## Adjustment of biaxial strain in the (001) plane to meet a volume per atom specification for AlGa2Sb2As (Imm2)

Target: a volume per atom of 26.0 Å³ for AlGa2Sb2As (Imm2), within 0.1 Å³. The setting varied is biaxial strain in the (001) plane, and the volume per atom is calculated with r2SCAN using VASP. Runs are available only at -3, -2, -1 and 0 %.

The first run, at 0 %, gives 26.9 Å³.

So far the value is too high, and stretching a crystal usually gives it more volume. On that basis -2 % is next. Outcome: 26.3 Å³.

On a linear estimate the target lies at about -3.0 %. Running at the nearest available setting, -3 %, yields 26.0 Å³.

This lies within tolerance of the target of 26.0 Å³, and the search ends after three runs.